Which thickness of a film with (110) faces gives AlAgSe2 (I-42d) a mean nearest-neighbour distance of 2.4097 Å within 0.0020 Å? Calculations with PBE in the unnamed plane-wave code answer this. Runs are restricted to 4.3, 6.4, 8.5 and 10.7 Å, with no intermediate settings possible.

The first run, at 10.7 Å, gives 2.4417 Å. Too high a value from the first run, made at the outermost setting, leaves one side to search. Running 6.4 Å next yields 2.4244 Å.

The change was in the right direction but too small, so the next run is at 4.3 Å. It gives 2.4098 Å. This is within the tolerance, so the search ends after three runs.